In this example we want to find the biaxial strain in the (001) plane at which the density of Ta3Nb2C5 (C2/m) comes to 11.6 g/cm³, within 0.1 g/cm³. We answer this with calculations using PBEsol in VASP. Only -1, 0, +1 and +2 % are available as settings for the runs, and any answer must be chosen from among them.

At -1 %, the starting point of the search, the result is 12.1 g/cm³.
With a value that is too high, we can use what physics tells us to pick the next setting. In this case stretching a crystal usually lowers its density, which points toward 0 %, and that setting gives 11.9 g/cm³.
We moved the right way, but the target has not been reached yet. The next run, further on at +1 %, gives 11.8 g/cm³.
Since the direction was right but the distance too small, the next run is at +2 %, which yields 11.6 g/cm³.
That result is close enough to the target, 11.6 g/cm³, and the search ends after four runs.

The table below lists every run described above, in the order in which we carried them out.

| strain (%) | density (g/cm³) |
|---|---|
| -1 | 12.1 |
| 0 | 11.9 |
| 1 | 11.8 |
| 2 | 11.6 |